The share of Ge replaced by Si is varied until the calculated density of Zr3Ge3N8 (C2) comes within 0.040 g/cm³ of 4.941 g/cm³. All runs use PBE in GPAW. Calculations can be carried out only at the following settings: 0, 33.3, 66.7 and 100 %.

A first calculation at 33.3 % gives a value of 5.186 g/cm³. The value lies above the target. To establish the direction, a second run is made at 0 %, with the result 5.492 g/cm³.

Drawing a straight line through the two latest results gives about 60 % for the target. The run is made at 66.7 %, the nearest available setting, and yields 4.929 g/cm³. As this is within the tolerance of the target value, no further runs were made. The search required three runs.

All calculations described above are summarized below in chronological order.

```
share replaced (%)  density (g/cm³)
33.3                          5.186
0                             5.492
66.7                          4.929
```